We sought, among 12 crystals of three elements, a crystal with a mean nearest-neighbour distance of 1.915 Å, within 0.050 Å. The mean nearest-neighbour distance was calculated for one candidate at a time with SevenNet-l3i5 in SevenNet. For all candidates, the mean atomic mass is available beforehand, as listed below.

| candidate | structure | mean atomic mass (u) |
|---|---|---|
| HfSiO4 | F-43m | 45.10 |
| NaNbO3 | R3c | 32.78 |
| NiCu5Sn2 | Pmm2 | 76.73 |
| AlInO3 | R3 | 37.96 |
| ZrCo2Si6 | Immm | 41.96 |
| Na2TaBr6 | Fm-3m | 78.48 |
| AlIn4As5 | R3m | 86.09 |
| SiCO4 | I4_1md | 17.35 |
| MgBe3O4 | P3m1 | 14.42 |
| Si5SnC6 | P31m | 27.60 |
| HfSi7C8 | P3m1 | 29.45 |
| BaCdSb2 | I4/mmm | 123.31 |

Among crystals of three elements, a higher mean atomic mass has in earlier results mostly gone with a larger mean nearest-neighbour distance. The selection of candidates was guided accordingly.

The first candidate is Na2TaBr6, for which the mean nearest-neighbour distance comes out at 2.818 Å. This is too high, so a crystal with a lower mean atomic mass was chosen next: Si5SnC6, with a mean atomic mass of 27.60 u. It gives 1.911 Å. This crystal meets the requirement, and no further candidates were examined.